Using VASP 6.6.1 with PBEsol, we search for the strain along [001] under uniaxial stress at which Ga3In3As5N (Pm) reaches a mean nearest-neighbour distance of 2.3303 Å, within 0.0008 Å. Calculations are available only at the following settings: -1.6, -0.8, 0, +0.8 and +1.6 %.

We start at 0 % and obtain 2.3323 Å.

The value so far is too high. Since stretching a crystal usually moves its atoms apart, the next setting should lie on the side this indicates, so we try -0.8 %. It gives 2.3284 Å. Since -0.8 % and 0 % are adjacent settings and their results bracket 2.3303 Å without either being close enough, no setting satisfies the target. The best we can do is -0.8 %, which gives 2.3284 Å. A straight line through the two results crosses the target near -0.41 %.